### Screening crystals that contain gallium for a target refractive index

Task: find which of 11 crystals that contain gallium has a refractive index of 3.08, within 0.06. The refractive index is calculated for one candidate at a time, with PBE in VASP. From earlier calculations, the band gap of every candidate is known. It is listed below.

| candidate | structure | band gap (eV) |
|---|---|---|
| GaPO4 | P3_121 | 4.41 |
| Cs2GaAgCl6 | P-3m1 | 2.36 |
| ScAl2GaN4 | Cm | 2.91 |
| Al5GaAs4P2 | Cm | 1.43 |
| AlGaIn2O6 | P-6m2 | 1.61 |
| YGaO3 | R-3c | 3.71 |
| Al5GaN6 | R3 | 3.60 |
| Al5GaAs5P | Pmm2 | 1.32 |
| Y2GaInN4 | I-4m2 | 1.39 |
| Ga3BP4 | P-43m | 1.11 |
| YGaO3 | P6_3/mmc | 2.49 |

The choice follows a trend seen in earlier results. For crystals that contain gallium, those with a larger band gap mostly have a lower refractive index.

1. YGaO3 (P6_3/mmc) is calculated first and gives 2.06.
2. Too low, so we look for a smaller band gap. Ga3BP4 has 1.11 eV. It gives 3.32.
3. Linear estimate from the last two results: band gap near 1.37 eV. Closest remaining candidate: Y2GaInN4, at 1.39 eV. Result: 3.05.

This is the crystal in question, and the search is done.